Control of volume per atom in ZnCd2S3 (Imm2) by pressure

Using UPET 0.3.1 at the PET-OMat-S level, we search for the pressure at which ZnCd2S3 (Imm2) attains a volume per atom of 23.48 Å³, to within 0.10 Å³. No settings other than 0, 1.5, 3 and 6 GPa were included in the calculations.

The search begins at 0 GPa, where the value is 24.01 Å³. The result to date is too high. It is established that pressure lowers the volume per atom, so the search continues with 3 GPa, for which a value of 22.90 Å³ is obtained.

From a linear estimate through the last two points, the target should lie at roughly 1.4 GPa. At 1.5 GPa, the closest available setting, we obtain 23.42 Å³. This value meets the target within the tolerance, and no further calculations are required.